The biaxial strain in the (0001) plane at which LaPd2 (P6/mmm) reaches a set strain normal to the plane

The task is to find the biaxial strain in the (0001) plane at which the strain normal to the plane of LaPd2 (P6/mmm) reaches 3.136 %, within 0.300 %. Calculations with PBEsol in GPAW 26.7.0 answer this. Calculations are available only at -2, -1, +1 and +2 %.

The first run is at −1 %. It gives 1.632 %.

A result that is too low calls for a change of setting. The change is chosen because a crystal that is stretched in a plane usually gets thinner across it. −2 % is taken next. It yields 3.012 %.

The tolerance is met. The search took two runs in total.